Which of 16 crystals of space group Cm that contain sulfur has a density of 6.266 g/cm³, within 0.100 g/cm³? The density is calculated with PBEsol in Quantum ESPRESSO 7.5, one candidate at a time.

The table below gives the known mean atomic mass of each candidate.

| candidate | mean atomic mass (u) |
|---|---|
| Cd2TeS | 96 |
| Hg5PbSe3S3 | 129 |
| Cd3Hg3Se2S4 | 102 |
| Sn2Pb2SeS3 | 103 |
| Zn5PbSe3S3 | 72 |
| Y2Tl2Te3S | 125 |
| Cd5PbSe3S3 | 92 |
| Y2Tl2TeS3 | 101 |
| Ge5Te2Se2S | 81 |
| Ga2Se2S | 66 |
| CdPbS2 | 96 |
| MgCd3Se2S2 | 73 |
| Hf5Se3S | 129 |
| Sc2AlGaS5O | 36 |
| Zn4TeSe2S | 72 |
| Cd6TeS5 | 80 |

To choose among the candidates, we use what earlier results show for crystals of space group Cm that contain sulfur: a higher mean atomic mass mostly comes with a higher density. We start with Ge5Te2Se2S. Its density comes out as 5.810 g/cm³. The value falls short, so the next choice is Cd5PbSe3S3, with a higher mean atomic mass of 92 u. It comes out at 5.508 g/cm³. The calculation for Cd5PbSe3S3 moved away from the target. The mean atomic mass does not decide everything, and the search continues from here. Since the value lies below the target, we take Sn2Pb2SeS3, whose mean atomic mass is higher at 103 u. Its result is 6.807 g/cm³. Too high, so a lower mean atomic mass is wanted next. Cd2TeS, with 96 u, gives 5.448 g/cm³. A linear estimate through the last two points gives a mean atomic mass of about 100 u. The remaining crystal closest to that is Y2Tl2TeS3, at 101 u. It comes out at 6.264 g/cm³. So this crystal meets the target 6.266 g/cm³, and no further candidates need to be checked.